The question here is at which share of Zn replaced by Mg the formation energy of Zn2CdO3 (R3) reaches -1.82 eV/atom, within 0.04 eV/atom. I answered it with PBEsol calculations in SIESTA. I could run the calculations only at the following settings: 0, 25, 50, 75 and 100 %.

The starting point was 100 %, where the value came out as -2.24 eV/atom. Since the first result, taken at the outermost setting, was too low, only one direction was left to explore. The next run used 50 % and returned -1.85 eV/atom. Since this value lies within the tolerance, no further runs were needed, and the search took two runs in total.